**Finding the biaxial strain in its plane that gives TiSnS4 (single layer) the band gap we want**

The question was at which biaxial strain in its plane the band gap of TiSnS4 (single layer) reaches 0.224 eV, within 0.010 eV. I answered it with r2SCAN calculations in GPAW. Relaxation of the structures was done earlier, with PBE. The setup allows runs at -1.2, 0, +1.2 and +2.4 %, but not at any other setting.

The first run, at 0 %, gave 0.320 eV.

The value was above the target, so I added a run at −1.2 % to see the direction. That gave 0.227 eV.

This lands close enough to the target of 0.224 eV, and the search ended after two runs.